Our goal here is a density of 5.97 g/cm³ for ReMo3S8 (P-6m2), within 0.01 g/cm³. We vary the biaxial strain in the (0001) plane and calculate each setting with r2SCAN+D3(BJ) in VASP 6.6.1. The settings we can actually compute are -3.6, -2.4, -1.2 and 0 %, and that is the full list.

At 0 %, our first calculation gives 5.67 g/cm³. Right now we are too low. Here the physics helps: stretching a crystal usually lowers its density. That points us to -2.4 %, which gives 5.87 g/cm³. The linear estimate from the last two runs puts the target at about -3.6 %. So we go to -3.6 %, the nearest setting we have, which gives 5.97 g/cm³. This one lands close enough to 5.97 g/cm³, inside the tolerance, and the search ends.